### Tuning the minimum direct gap of Mg2GeSnN4 (Pc) by biaxial strain in the (001) plane

Using Quantum ESPRESSO 7.5 with PBE, the search determines the biaxial strain in the (001) plane at which the minimum direct gap of Mg2GeSnN4 (Pc) equals 1.605 eV, within a tolerance of 0.010 eV. No runs can be made between the listed settings, which are -1, 0, +1 and +2 %.

The initial run is made at 0 % and returns 1.717 eV. This is too high, and a single run does not show which way the setting should move, so a second run follows at −1 %. It gives 1.748 eV.

The previous step went in the wrong direction, so the workflow turns to +1 %, on the opposite side, where it obtains 1.607 eV. The value is close enough to the target, and the workflow ends the search at this point.